Runs in GPAW with PBE+D3(BJ) are used to find the pressure at which the change in volume per atom of InCuH2O2 (P-4m2) comes to -5.03 %, to within 0.30 %. The choice is restricted to 2, 4, 6 and 8 GPa.

Starting at 2 GPa, the value comes out at -2.71 %. Since the first run sat at the edge of the available settings and its value was too high, the remaining settings all lie on one side. Of these, 6 GPa is tried next and gives -7.09 %. A straight line through the last two runs reaches the target at about 4.1 GPa. The nearest available setting, 4 GPa, gives -5.05 %. The result is within the tolerance. The search is complete after three runs.